**Finding the pressure that sets the density of CoSi (P2_13)**

Goal: the pressure where CoSi (P2_13)'s density comes to 6.83 g/cm³, within 0.01 g/cm³. Calculations are done with MACE-MPA-0 in MACE. We can run the calculation at 0, 2, 4, 6 and 8 GPa only.

We begin at 0 GPa and get 6.73 g/cm³. The value so far is too low. We know that pressure raises the density. So the next setting is 2 GPa. It gives 6.78 g/cm³. Draw a straight line through the last two results. It meets the target near 4.0 GPa. So the next run is at 4 GPa, which gives 6.83 g/cm³. 6.83 g/cm³ at 4 GPa meets the target. Done after three runs.